Question: which of 12 crystals of two elements has a refractive index of 1.53, within 0.05? The refractive index is calculated with AM05 in VASP, one candidate at a time.

We start from known values. Earlier calculations give the following minimum direct gap for the candidates:

| candidate | minimum direct gap (eV) |
|---|---|
| MgS (NiAs type) | 3.5 |
| Li2S (antifluorite) | 4.3 |
| GeN2 (Pa-3) | 2.7 |
| CaCl2 (fluorite) | 4.8 |
| NaI (rock salt) | 3.6 |
| CaF2 (fluorite) | 7.6 |
| KCl (rock salt) | 5.2 |
| SiO2 (Pa-3) | 4.5 |
| MgTe (wurtzite) | 2.4 |
| BeO (P4_2/mnm) | 7.2 |
| BAs (zinc blende) | 3.2 |
| CaS (rock salt) | 3.1 |

For crystals of two elements, a larger minimum direct gap mostly goes with a lower refractive index. We use this to pick the next candidate. The search begins with NaI, whose refractive index is 1.83. The last result is too high. So a crystal with a larger minimum direct gap is next: SiO2, with 4.5 eV. It gives 2.01. SiO2 breaks the rule of thumb. Its result lies further from the target. Other factors besides the minimum direct gap matter. The search continues. Since the result is too high, the next candidate has a larger minimum direct gap. This is KCl, with 5.2 eV. Its result: 1.52. This is the crystal that was sought.